The aim is to find the pressure giving HgPSe2 (R-3m) a Fermi velocity of 7.244 ×10⁵ m/s, accurate to 0.010 ×10⁵ m/s. Each run is an r2SCAN calculation in VASP. Before these calculations, all structures had been relaxed using PBE. Any answer must be taken from the settings that can actually be run, which are 0, 0.5, 1 and 1.5 GPa.

We start at 0 GPa, which gives 7.014 ×10⁵ m/s. With the first run at the end of the available range and its result too low, the search can only move one way. Next is 0.5 GPa, which gives 7.099 ×10⁵ m/s. Drawing a straight line through the last two results puts the target at roughly 1.35 GPa. We therefore run at 1.5 GPa, the closest setting available, and get 7.250 ×10⁵ m/s. That is within the tolerance, and the search is complete.